Calculations with PET-OMAD-S, run in UPET, are used to find the share of Br replaced by I that gives LiBr (rock salt) a longitudinal speed of sound of 3.204 km/s within 0.040 km/s. Runs may be made at 0, 25, 75 and 100 %. No other settings are possible.

The initial run at 100 % gives a value of 3.102 km/s.

The first value, obtained at the extreme setting, falls short of the target. Only one side is left open, and the next run, with 25 %, gives 3.669 km/s.

By a linear estimate from the last two runs, the target lies near 87 %. The closest available setting, 75 %, gives 3.232 km/s.

The target is 3.204 km/s, and this result falls within the tolerance. The search ends after three runs.